Target: a band gap of 2.836 eV within 0.070 eV, among 10 crystals of three elements. Each candidate is calculated in turn with SCAN in GPAW 26.7.0. Structures were relaxed beforehand with r2SCAN+D3(BJ).

Known mean atomic mass of each candidate:

| candidate | mean atomic mass (u) |
|---|---|
| Mo2SeS3 (Pm) | 61.18 |
| W4Se3S5 (Pm) | 94.38 |
| Ga4Se3S (Cm) | 68.48 |
| Zr3Se4S2 (P-3m1) | 72.63 |
| GaTeCl (Pnnm) | 77.59 |
| InB5N6 (P-62m) | 21.08 |
| Ga4Se3S (P3m1) | 68.48 |
| Ge2CO2 (I-4m2) | 37.85 |
| BSbN2 (R3) | 40.15 |
| Ga3InS4 (P3m1) | 56.53 |

In earlier results for crystals of three elements, mean atomic masses and band gaps mostly move in opposite directions: a higher mean atomic mass usually means a smaller band gap. This guides the choice.

W4Se3S5 first. Its band gap comes out as 1.078 eV.

Below the target, so a lower mean atomic mass is tried next. BSbN2, at 40.15 u, gives 2.842 eV.

Close enough to 2.836 eV, so this is the crystal sought.